### Locating the strain along [010] under uniaxial stress at which Fe6Co5Ni (Pmmm) attains a given transverse strain

This section reports on a search for the strain along [010] under uniaxial stress at which Fe6Co5Ni (Pmmm) attains a transverse strain of -0.48 %, with a tolerance of 0.07 %. All runs use PBE in the unnamed plane-wave code. It should be noted that results can be obtained only at -1.6, -0.8, +0.8 and +1.6 %.

The initial run was made at +1.6 % and produced -0.67 %. Because a crystal that is stretched in one direction usually shrinks across it, a value that is too low indicates which side of the range to pursue. The run at -0.8 % was chosen on that basis and yields 0.31 %.

On a straight-line estimate through the last two results, the target lies at about +1.13 %. The next run was therefore made at +0.8 %, the nearest possible setting, and gave -0.33 %. No setting meets the tolerance. The neighbouring settings +0.8 % and +1.6 % give results on either side of the target of -0.48 %, but neither lies close enough to it. The closer of the two is +0.8 %, at -0.33 %. Linear interpolation between the two results places the target at approximately +1.15 %.